**Finding a crystal with the right formation energy among crystals of space group P4/mmm**

Among 11 crystals of space group P4/mmm, we are looking for one with a formation energy of −2.1039 eV/atom, within 0.0800 eV/atom. We compute the formation energy for one crystal after another, using PBEsol in GPAW 26.7.0. Here is the mean nearest-neighbour distance for each candidate, known from earlier calculations:

```
candidate    mean nearest-neighbour distance (Å)
ZrHfGe2O6                                   2.21
Na2AlInCl6                                  2.68
Sc2ZnSn                                     2.92
Ti2TaAl12Mo                                 2.69
TiVB2                                       2.18
Na4In2SbAs                                  3.15
Nb2RuMo                                     2.74
La2In8Rh                                    3.05
CaFeO2                                      2.04
Sr2AlBiO6                                   2.11
AlGaCo2                                     2.46
```

Earlier results give a useful rule for crystals of space group P4/mmm: where the mean nearest-neighbour distance is larger, the formation energy is mostly higher as well. We let this guide the choice.

First up is Sc2ZnSn, with a formation energy of −0.5050 eV/atom. The result exceeds the target. The next choice, TiVB2, has a smaller mean nearest-neighbour distance of 2.18 Å and gives −0.3814 eV/atom. That went the wrong way: TiVB2 took us away from the target. The mean nearest-neighbour distance is only a rough guide. As the value was above the target, CaFeO2 was calculated next, having a smaller mean nearest-neighbour distance, 2.04 Å. It gave −2.0475 eV/atom. That settles it: this is the crystal we were looking for, found after three runs.